# Finding the pressure that gives InAsO4 (Cmmm) the wanted lattice parameter c

I want to know at which pressure the lattice parameter c of InAsO4 (Cmmm) comes to 3.0478 Å, within 0.0020 Å. To find out, I run PBE calculations in VASP 6.6.1. I can only run the calculation at the following settings: 0, 2.5, 5 and 10 GPa.

The first run, at 0 GPa, gives 3.0673 Å.

My result is too high at this point. Since pressure usually shortens the lattice parameters, the next setting should be 2.5 GPa. It gives 3.0575 Å.

A straight line through the last two runs reaches the target at about 5.0 GPa. The nearest setting available is 5 GPa, which gives 3.0478 Å.

With this I have reached 3.0478 Å within the tolerance, after three runs in all.